Among 14 crystals of two elements, I want the one whose mean nearest-neighbour distance comes to 2.9184 Å within 0.0300 Å. The mean nearest-neighbour distance is calculated with PBEsol in VASP, candidate by candidate. The candidates with their known mean atomic mass:

```
candidate	mean atomic mass (u)
Co3Ni (P6_3/mmc)	58.87
CoSi2 (fluorite)	38.37
GeSn5 (F222)	111.03
CoPd (WC type)	82.68
VO2 (Pbcn)	27.65
TiCu7 (P-6m2)	61.59
Mo3Sn (Pm-3n)	101.64
Sb2Te3 (Immm)	125.26
YGa2 (P6/mmm)	76.12
Ga5Hg (P-6m2)	91.53
TaSi (rock salt)	104.52
Cu7Ir (P4/mmm)	79.63
Ca3In (Fm-3m)	58.76
TaPd (P4/mmm)	143.69
```

In earlier results for crystals of two elements, mean atomic masses and mean nearest-neighbour distances mostly rise together, a higher mean atomic mass with a larger mean nearest-neighbour distance. That guides which candidate I try.

1. I start with Cu7Ir: 2.5259 Å.
2. Too low. I switch to a higher mean atomic mass, choosing GeSn5 at 111.03 u: 2.9255 Å.

This crystal meets the target of 2.9184 Å, and the search is over.